Finding the pressure that gives Os (diamond) a chosen shortest interatomic distance

For Os (diamond), which pressure gives a shortest interatomic distance of 2.377 Å, within 0.001 Å? We answer this with calculations in the unnamed plane-wave code, using PBEsol. The choice of settings is limited to -2, -1, 0, 0.3, 0.7, 1.5, 3, 5, 7.5 and 10 GPa, and no further values can be calculated.

Starting at 7.5 GPa, we obtain 2.357 Å.

The current value is too low. It is known that pressure usually brings the atoms closer together, so the appropriate next step is 0.3 GPa, for which the value is 2.381 Å.

The last two points, joined by a straight line, reach the target at about 1.50 GPa. The closest available setting, 1.5 GPa, gives 2.377 Å.

That is close enough to the target to count, and the search ends here.

All of the runs set out above are collected in the following table, in the order in which they were made.

| pressure (GPa) | shortest distance (Å) |
|---|---|
| 7.5 | 2.357 |
| 0.3 | 2.381 |
| 1.5 | 2.377 |